This section records a search among 10 crystals of space group P-3m1 that contain oxygen for one with an elastic constant C44 of 74.42 GPa, with a tolerance of 4.00 GPa. Candidates are calculated one after another with PBE using the unnamed code.

Previous calculations give the formation energy for each of the candidates. These values are set out in the table that follows.

| candidate | formation energy (eV/atom) |
|---|---|
| Sr3MgNb2O9 | -2.9203 |
| BaSr2Ti3O9 | -3.1199 |
| Ba3ZrNb2O9 | -2.9803 |
| La2YAl3O9 | -3.2294 |
| ScGaCu2O4 | -1.8113 |
| LuYAl2O6 | -3.2137 |
| ScAlCu2O4 | -2.1394 |
| ScGaAu2O4 | -1.6546 |
| ScInCu2O4 | -1.7360 |
| YScAl2O6 | -3.2124 |

The choice is guided by earlier results for crystals of space group P-3m1 that contain oxygen: within that group, those with a higher formation energy mostly show a lower elastic constant C44. The first calculation, for La2YAl3O9, yields 93.60 GPa. Too high, so the search moves to a higher formation energy. Sr3MgNb2O9, at -2.9203 eV/atom, yields 72.27 GPa. Being within the tolerance, this crystal satisfies the search, and no further candidates are examined.